This part of the data set looks for a crystal among 10 crystals of two elements whose density is 12.3 g/cm³, to within 0.3 g/cm³. Candidates are calculated one after the other with PBE in the unnamed code.

Each candidate's mean atomic mass was already known, and these values are collected below.

```
candidate    structure  mean atomic mass (u)
MgSi            P4/mmm                 26.20
Hf2Mo             R-3m                150.98
PbO2              R-3m                 79.73
Cd2As      cubic Laves                 99.91
ZnS           P4_2/mnm                 48.72
Pd4Pt           I4/mmm                124.15
Ru2Sn      cubic Laves                106.95
La3Zr            Fm-3m                126.99
FeGe           WC type                 64.24
PtB             P4/mmm                102.95
```

The choice of candidates followed a trend seen in earlier results for crystals of two elements, where a higher mean atomic mass mostly comes with a higher density.

The search begins with PbO2, and the calculation gives 8.7 g/cm³. The result is too low. A crystal with a higher mean atomic mass is chosen next, namely Pd4Pt, with 124.15 u, and the calculation gives 12.5 g/cm³. This crystal is therefore the one the search was looking for, found after two runs.